Finding the share of Mo replaced by Nb that gives Mo2SeS3 (single layer) the wanted lattice parameter b

The task here is to find the share of Mo replaced by Nb at which Mo2SeS3 (single layer) has a lattice parameter b of 5.553 Å, allowing 0.020 Å either way. The calculations use PET-OMat-S in UPET. For this question, I am limited to 0, 25, 50, 75 and 100 %.

My first run is at 100 %. The result is 5.890 Å.

At the extreme setting I started from, the result was too high. With just one direction left open, 75 % is next, and it gives 5.820 Å.

The direction was right and the step too small. At 25 %, further on, the value is 5.643 Å.

The last step went the right way but not far enough, so I go further, to 0 %. It gives 5.566 Å.

That meets the tolerance, and the search is complete.

The table below lists all the runs I have just described, in the order in which I made them.

| share replaced (%) | b (Å) |
|---|---|
| 100 | 5.890 |
| 75 | 5.820 |
| 25 | 5.643 |
| 0 | 5.566 |